Tuning the strain normal to the plane of GaInSb2 (R3m) through the biaxial strain in the (11-20) plane

We look for the biaxial strain in the (11-20) plane that gives GaInSb2 (R3m) a strain normal to the plane of −0.703 %, within 0.100 %, using PBEsol calculations in the unnamed code. The available runs cover -2, -1, +1 and +2 % and nothing in between.

A first run at +2 % returns −1.255 %.

It is known that a crystal that is stretched in a plane usually gets thinner across it. With the current value too low, the search moves to +1 % and obtains −0.654 %.

This lies close enough to the target to end the search.

An interpolation between the runs places exactly −0.703 % near +1.08 %.